**A prescribed formation energy for GaIn3AsP3 (Cm) and the share of In replaced by Al required to reach it**

Calculations with SevenNet-0, performed with SevenNet, are used to establish at which share of In replaced by Al the formation energy of GaIn3AsP3 (Cm) comes to -0.438 eV/atom within 0.020 eV/atom. The settings open to calculation are restricted to 0, 33.3, 66.7 and 100 %.

At 0 %, the first run yields -0.247 eV/atom. The first run was made at the outermost setting available, and the value it gave lies above the target. Only settings on one side therefore remain, and the next run is made at 66.7 %, which gives -0.448 eV/atom. The deviation from the target of -0.438 eV/atom is within the tolerance, so the search stops here, after two runs in all.